At which biaxial strain in the (0001) plane does the volume per atom of MgZnHgTe3 (P3m1) reach 32.26 Å³, to within 0.10 Å³? Calculations with PBE in VASP are used to find out. A run may be requested at -4.5, -3, -1.5 and 0 %, but not at any other setting.

A first calculation at 0 % yields 33.56 Å³.

So far the result is too high. Given that stretching a crystal usually gives it more volume, the setting on the side indicated is -1.5 %, and it yields 32.90 Å³.

Drawing a straight line through the last two results, we expect the target at about -3.0 %. The nearest setting we can use is -3 %. It gives 32.26 Å³.

The result falls within the tolerance, so no further runs are needed. In all, three runs were made.